Among 14 crystals that contain arsenic, which one has a density of 5.40 g/cm³ (within 0.20 g/cm³)? We compute candidates singly with PBEsol in VASP 6.6.1. The mean atomic mass is known beforehand for every candidate, as the table shows.

```
candidate            mean atomic mass (u)
VZnAs (C2)                           63.7
AlGa2AsP4 (P-4m2)                    45.7
Mg3Sb2As2P2 (Cmm2)                   58.7
Al2InBSb2AsP (Pmm2)                  66.1
RbLaMg4As4 (P2/m)                    62.1
GaBiAsP (Pmm2)                       96.1
Ga8Sb3As4N (P3m1)                    77.3
In3As2P (Cmc2_1)                     87.5
Ga5AsP3N (Imm2)                      53.0
RuSbAs (Pmn2_1)                      99.3
In6SbAs5 (P31m)                      98.8
LuAsS4 (I4_1/amd)                    63.0
V3AsP2 (Cmcm)                        48.3
GaIn2As3 (P-3m1)                     87.4
```

Earlier results for crystals that contain arsenic show that those with a higher mean atomic mass mostly have a higher density. We use this to guide the choice.

1. The search begins with AlGa2AsP4 and obtains 3.57 g/cm³.
2. The value lies below the target, so the next candidate has a higher mean atomic mass: Al2InBSb2AsP at 66.1 u, giving 4.64 g/cm³.
3. A linear estimate from the last two results suggests a mean atomic mass of roughly 80.6 u. The closest remaining candidate is Ga8Sb3As4N (77.3 u), which yields 5.49 g/cm³.

With this the target 5.40 g/cm³ is reached, and this crystal is our answer. The search uses three runs.